Target: a minimum direct gap of 2.0 eV, within 0.1 eV. Candidates: 11 crystals that contain sulfur. Method: LDA in VASP, one candidate per run. The crystal structures were relaxed beforehand with r2SCAN.

Known mean atomic masses of the candidates:

| candidate | structure | mean atomic mass (u) |
|---|---|---|
| NaLiY2S4 | Cm | 42.00 |
| Cd3SeS2 | Imm2 | 80.05 |
| HgGeS | P3m1 | 101.76 |
| CaSO4 | Cmcm | 22.69 |
| Ge3Sb2Te3S3 | Cm | 85.49 |
| SrS | rock salt | 59.84 |
| HfSiS4 | I4_1/amd | 55.80 |
| Zn2TeS | R3m | 72.60 |
| Mg4Se3S | P-6m2 | 45.77 |
| CdSO4 | Cmcm | 34.74 |
| CdPb4Te4S | R3m | 148.37 |

For crystals that contain sulfur, earlier results show mean atomic mass and minimum direct gap mostly moving in opposite directions. A higher mean atomic mass therefore points to a smaller minimum direct gap. Candidate one is Cd3SeS2, at 0.6 eV. The value falls short of the target, which points to a lower mean atomic mass. HfSiS4, with 55.80 u, gives 1.7 eV. By a linear estimate from the last two results, the target lies near a mean atomic mass of 49.19 u. The closest candidate left is Mg4Se3S (45.77 u), which yields 2.0 eV. That matches the target of 2.0 eV, so this is the crystal sought. The search ends after three runs.